Of 15 crystals of three elements, which reaches a bulk modulus of 149 GPa, within 8 GPa? Calculations with SevenNet-l3i5 in SevenNet answer this, one candidate at a time. For each candidate, the volume per atom from earlier calculations is:

```
candidate  structure  volume per atom (Å³)
SrSb2O6        P-31m                15.048
Ta2Nb3P5        C2/m                16.314
Y4InCu3        Im-3m                22.905
Ti3Co2Si3       Cmcm                13.583
NbV2B6          R-3m                 8.468
MnFeNi6       P4/mmm                11.076
Mn2GeO4       spinel                11.697
CoWSi4        P4/mmm                14.505
Ni3AuSn2      P6/mmm                17.239
La4Te3N2        Pnnm                30.601
FeNiW6          Pm-3                15.140
Ta2Co9Mo         R3m                11.882
MnCoSb4         P2/m                21.683
In2Ni3Bi2       C2/m                19.750
Zr3HfN4       P4/mmm                12.124
```

For crystals of three elements, earlier results link a larger volume per atom to a lower bulk modulus in most cases. The choice follows this rule.

For CoWSi4, the first candidate, the bulk modulus is 189 GPa. Too high. Next is a crystal with a larger volume per atom: Ni3AuSn2, at 17.239 Å³. It gives 120 GPa. The last two results, joined by a straight line, suggest a volume per atom of about 16.090 Å³. The nearest candidate still available is Ta2Nb3P5 at 16.314 Å³. It gives 145 GPa. This is within the tolerance, and the search stops at this crystal after three runs.